Using PET-OMat-S in UPET 0.3.1, candidates from 15 crystals that contain tantalum are calculated in turn to find a formation energy of −0.228 eV/atom, within 0.040 eV/atom.

Mean nearest-neighbour distance of each candidate, from earlier calculations:

```
candidate,mean nearest-neighbour distance (Å)
HfTa3C4 (Pm-3m),2.2573
TiTaNb2N4 (P4mm),2.1889
Ta2Nb5C7 (C2/m),2.2271
ScTaFeCo (P4mm),2.6402
Ta2CoMo (Heusler),2.7308
ZrTaCu2 (Pmma),2.5933
TaNiSi (half-Heusler),2.4495
TaNb3Co12 (P4/mmm),2.5740
ZrTaAlC (P6_3mc),2.3869
Ti2Ta2CN (Cmm2),2.1113
ZrTaNbVC4 (R3m),2.2086
Ta3Nb3C5N (C2),2.1342
TaNbGa6 (P4/mmm),2.7071
TiTaSi2 (Cmmm),2.5794
K2TaAgS4 (Fddd),2.6064
```

The choice follows earlier results for crystals that contain tantalum: those with a larger mean nearest-neighbour distance mostly have a higher formation energy as well.

The first candidate is TiTaSi2. Its formation energy comes out as −0.368 eV/atom.

Since the value is too low, TaNbGa6 is tried next for its larger mean nearest-neighbour distance of 2.7071 Å. It gives −0.229 eV/atom.

The search ends here, with this crystal as the answer.